Here the goal is a minimum direct gap of 2.08 eV, to within 0.10 eV, and the candidates are 11 crystals that contain germanium. Using r2SCAN in VASP 6.6.1, we calculate them one at a time.

From previous calculations, the candidates have these values of mean nearest-neighbour distance:

```
candidate     structure  mean nearest-neighbour distance (Å)
CaCu2GeSe2S2         C2                               2.3450
MgCdWGeO6            R3                               1.9483
Ge5Te3Se2          R-3m                               2.9030
CdCu2GeS4        Pmn2_1                               2.2948
SiGe5             I-4m2                               2.4313
Si4GeSnN8            Pm                               1.7553
CdGe2SnO7            C2                               1.8169
Si3GeO8             P-4                               1.6273
Si3Ge3N8             Pm                               1.7654
GeSn3O8            Immm                               1.9648
ZrTiGe2O6          Amm2                               1.8952
```

Among crystals that contain germanium, a larger mean nearest-neighbour distance has mostly gone together with a smaller minimum direct gap in earlier results. That helps decide which candidate to try.

Our first calculation, for Si4GeSnN8, gives 3.40 eV.

That is too high, so the next pick has a larger mean nearest-neighbour distance: GeSn3O8, at 1.9648 Å. It gives 1.72 eV.

A straight line through the last two results puts the target at a mean nearest-neighbour distance of about 1.9199 Å. Of the crystals left, ZrTiGe2O6 comes closest, at 1.8952 Å, and it gives 2.74 eV.

The result is above the target, so we turn to a crystal with a larger mean nearest-neighbour distance, namely MgCdWGeO6 (1.9483 Å), which gives 2.07 eV.

That matches the target of 2.08 eV, so this crystal is the one the search was after.